## A screen of crystals of two elements for a target density

Using PBE in VASP, we went through 9 crystals of two elements one candidate at a time, looking for one with a density of 6.12 g/cm³, within 0.20 g/cm³. Below, the candidates are listed together with their known mean atomic mass.

| candidate | structure | mean atomic mass (u) |
|---|---|---|
| ZnS7 | P2 | 36.23 |
| BSe | zinc blende | 44.89 |
| RbBr | R3m | 82.69 |
| Rb3Mg | I4/mmm | 70.18 |
| Sb5O | P6/mmm | 104.13 |
| OsSb3 | Cu3Au type | 138.88 |
| BeTe3 | Cu3Au type | 97.95 |
| Al2P | Pmmm | 28.31 |
| Al5P2 | I-4m2 | 28.12 |

We are guided by earlier results for crystals of two elements, in which a higher mean atomic mass mostly came with a higher density.

The search starts with Al2P, which gives 2.30 g/cm³.

The result falls short of the target, which points to a higher mean atomic mass. We therefore take RbBr (82.69 u) and obtain 2.32 g/cm³.

Since the value is too low, the next candidate should have a higher mean atomic mass. We chose Sb5O, with 104.13 u, and found 6.13 g/cm³.

That result lies within the tolerance, which makes this crystal the one sought. The search took three runs in total.